Which strain along [010] under uniaxial stress gives KHf2BiO6 (Pmm2) a transverse strain of -0.80 %, to within 0.09 %? We find out by calculating with SevenNet-0 in SevenNet. The runs are limited to -3, -1.5, +1.5 and +3 %, and nothing in between.

We start at -1.5 % and get 0.47 %. Right now we are too high. Here the physics helps: a crystal that is stretched in one direction usually shrinks across it. That points us to +1.5 %, which gives -0.42 %. The linear estimate from the last two runs puts the target at about +2.8 %. So we go to +3 %, the nearest setting we have, which gives -0.83 %. We hit the target at +3 %, with -0.83 %, after three runs.